Our aim is to find the thickness of a film with (010) faces at which SrAgBiSe3 (P2_1/m) has an electron affinity of 4.036 eV, within 0.020 eV. To this end we carry out a series of PBEsol calculations in the unnamed code. Here the choice is limited: a run can be performed at 4.2, 6.3, 8.4 and 10.4 Å, and at no other setting.

The search opens with a run at 4.2 Å, which gives 3.606 eV. The first run was made at one end of the range of settings, and its value came out too low. Only settings on one side of it are left to try, so we turn next to 8.4 Å, which gives 3.844 eV. Since the last step helped but did not reach the target, we go further, to 10.4 Å, where the calculation gives 4.030 eV. The result therefore lies close enough to the target of 4.036 eV, and we stop after three runs.